**Selecting from films that contain zirconium a crystal with a required ionisation energy**

The question in this section is which of 13 films that contain zirconium has an ionisation energy of 8.8 eV, to within 0.1 eV. The ionisation energy was calculated one candidate at a time with HSE06@PBE in GPAW. The geometries come from an earlier relaxation with PBEsol. Earlier calculations give the band gap for every candidate, as shown in the following table.

| candidate | crystal structure | film | band gap (eV) |
|---|---|---|---|
| ZrSiN2F2(010) | Fdd2 | 9.8 Å | 4.23 |
| Zr3Hf2O10(100) | – | 9 Å, Hf at the surface | 5.03 |
| Zr3Si3Br2N6F4(010) | – | 7 Å, Br at the surface | 4.29 |
| ZrSO(001) | P2_13 | 11.4 Å | 3.21 |
| ZrSiC2(10-10) | P6_3mc | 14.3 Å | 0.70 |
| ZrGeO4(001) | I4_1/a | 5.3 Å | 5.47 |
| Zr2SeO3(100) | – | 10 Å, Se at the surface | 1.68 |
| BaZrS3(001) | Pnma | 6.9 Å | 2.81 |
| ZrSiSeO3(110) | – | 9 Å, Se at the surface | 2.43 |
| Cs2ZrI6(111) | Fm-3m | 13.3 Å | 3.08 |
| ZrCdN2(10-10) | R-3m | 3.8 Å | 1.02 |
| ZrS2(001) | P2_1/c | 12.4 Å | 2.02 |
| Sr2ZrHfO6(100) | I4/m | 5.7 Å | 5.09 |

Earlier results for films that contain zirconium show that those with a larger band gap mostly have a higher ionisation energy, and this was used to guide the choice of candidates. First, ZrSiN2F2(010) was calculated, and the result is 7.0 eV. Since the result is too low, I moved to ZrGeO4(001), whose band gap is larger at 5.47 eV, and this gives 8.7 eV. This lies close enough to the target of 8.8 eV, so the search ended with this crystal after two runs.